## Finding a crystal of the desired formation energy among crystals that contain germanium

The question was which of 13 crystals that contain germanium had a formation energy of -1.6899 eV/atom, within 0.0600 eV/atom. The formation energy was calculated with SevenNet-0 in SevenNet 0.13.0, one candidate at a time.

The values of the mean atomic mass, known in advance for each candidate, are collected below.

| candidate | structure | mean atomic mass (u) |
|---|---|---|
| Zn2GeO4 | I-42d | 38.2 |
| Pt4Si3Ge | P2_1/m | 117.2 |
| CoNiSiGe | Pmc2_1 | 54.6 |
| Ag4GeCS6 | Cm | 59.0 |
| GeO2 | P4_12_12 | 34.9 |
| Ta3Co3SiGe2 | P-6 | 99.2 |
| Ge6SeS5 | C2/m | 56.3 |
| GeSnS2O2 | Cmmm | 47.9 |
| BePt2Ge | Heusler | 118.0 |
| Ca2Hg3Ge | R-3m | 125.8 |
| GeSnO4 | C2 | 42.6 |
| Si2GePbO8 | C2/m | 38.7 |
| CdAg2GeSe2S2 | Fmm2 | 77.9 |

For crystals that contain germanium, earlier work had found that the formation energy tended to be higher when the mean atomic mass was higher. This served as a guide in choosing candidates.

The first crystal calculated was BePt2Ge. Its formation energy came out at -0.3294 eV/atom. The result exceeded the target, and a candidate with a lower mean atomic mass was chosen, GeSnO4 at 42.6 u. This gave -1.4962 eV/atom. As the value was above the target, GeO2 was calculated next, having a lower mean atomic mass, 34.9 u. It gave -1.6624 eV/atom. This result met the target of -1.6899 eV/atom within the tolerance, so the crystal sought had been identified after three runs.